Tuning the static permittivity of GeSiC2 (P-6m2) by strain along [0001] under uniaxial stress

Calculations with PBE+D3(BJ), run in the unnamed code, were set up to find the strain along [0001] under uniaxial stress at which the static permittivity of GeSiC2 (P-6m2) reached 15.09, give or take 0.08. Only a fixed set of settings was available for the simulations: -1, -0.5, 0, +0.5 and +1 %.

At 0 %, the starting point, the result was 15.77.

That was too high, and a single run could not show which way to go, so a second run followed at −0.5 %. It gave 16.21.

A linear estimate from the last two runs put the target near +0.77 %, so the run was made at +1 %, the closest setting available. It gave 14.86.

The target lay between the results at 0 % and +1 %, so the next run was at +0.5 %, between them. It gave 15.27.

No setting hit the mark. The neighbours +0.5 % and +1 % bracketed 15.09, yet both missed by more than the tolerance allowed. Of the two, +0.5 % came closest, with 15.27, and a straight line through both results crossed the target near +0.72 %.